# Selecting from crystals of space group P3m1 by mean nearest-neighbour distance

Among 11 crystals of space group P3m1, a crystal with a mean nearest-neighbour distance of 1.6795 Å, within 0.0200 Å, is sought. The candidates are calculated individually with r2SCAN+D3(BJ) in VASP.

The candidates and their mean atomic mass, which is already known, are given below.

| candidate | mean atomic mass (u) |
|---|---|
| TaNbSe2S2 | 83 |
| Al2SeS | 41 |
| PtMoTe2Se2 | 117 |
| HfSn2SeS5 | 73 |
| GaSbTeSe2 | 95 |
| GaB3PN3 | 22 |
| Na4Ga4Se7S | 60 |
| Sn4Te3Se3S2 | 97 |
| Ga2SeS | 63 |
| Al8Te4Se3S | 62 |
| In2SeS | 85 |

Among crystals of space group P3m1, a higher mean atomic mass has in earlier results mostly gone together with a larger mean nearest-neighbour distance. The search makes use of this tendency.

1. HfSn2SeS5 is calculated first. Its mean nearest-neighbour distance is 2.5750 Å.
2. Since the value exceeds the target, the next candidate has a lower mean atomic mass. This is GaB3PN3 (22 u), which yields 1.6840 Å.

This candidate satisfies the target within the tolerance, which completes the search after two runs.